Suppose we need the lattice parameter a of GaAs (zinc blende) to be 5.9828 Å, within 0.0200 Å. Calculations with MACE-MPA-0 in MACE tell us which share of Ga replaced by In achieves this. Calculations are available only at the following settings: 0, 25, 50, 75 and 100 %.

The first run, at 25 %, gives 5.8694 Å. This is too low, and from one run alone we cannot tell which way to go. A second run at 0 % gives 5.7392 Å.

Following a straight line through the previous two results leads to about 47 %, so the next run is at 50 %. It gives 5.9840 Å. Since this agrees with 5.9828 Å within the tolerance, the search is complete after three runs.